### Finding the pressure at which ZrFe3Mo3Si6 (Cmm2) reaches a target change in volume per atom

I ask at which pressure the change in volume per atom of ZrFe3Mo3Si6 (Cmm2) reaches −4.40 %, within 0.30 %, and answer this with SevenNet-0 calculations in SevenNet. The settings available to me were 5, 10, 15 and 20 GPa, and I have no results in between.

The initial run at 15 GPa gives a value of −8.62 %.

This is too low, and a single run does not show which direction to take, so I run a second calculation at 5 GPa. It gives −4.23 %.

This is close enough to −4.40 % to meet the tolerance, and I stopped there.

An interpolation between the runs places exactly −4.40 % near 5.39 GPa.